We want the pressure at which Al2CoNi (P4/mmm) has a Fermi velocity of 4.168 ×10⁵ m/s, with a tolerance of 0.010 ×10⁵ m/s. Each run is an LDA calculation in the unnamed plane-wave code. For this question, the set of allowed settings is fixed: 0, 4, 8, 12 and 16 GPa.

The first setting tried is 0 GPa, which gives 3.963 ×10⁵ m/s. The result of the first run, made at the edge of the range of settings, was below the target. This leaves settings on one side only. Of these, 4 GPa is run next, with the result 4.024 ×10⁵ m/s. A linear estimate from the last two runs puts the target near 13.4 GPa. We use the closest available setting, 12 GPa. It gives 4.135 ×10⁵ m/s. The linear estimate from the last two runs is about 14.4 GPa. At 16 GPa, the nearest available setting, the result is 4.205 ×10⁵ m/s. Settings 12 GPa and 16 GPa bracket the target of 4.168 ×10⁵ m/s, yet both results lie outside the tolerance, and no setting exists between them. The best available result is therefore 4.135 ×10⁵ m/s, obtained with 12 GPa. Drawing a straight line between the two results gives about 13.9 GPa as the point where the target would be reached.

The runs described in this section appear in the table below, in the order in which they were carried out.

```
pressure (GPa)	mean Fermi velocity (×10⁵ m/s)
0	3.963
4	4.024
12	4.135
16	4.205
```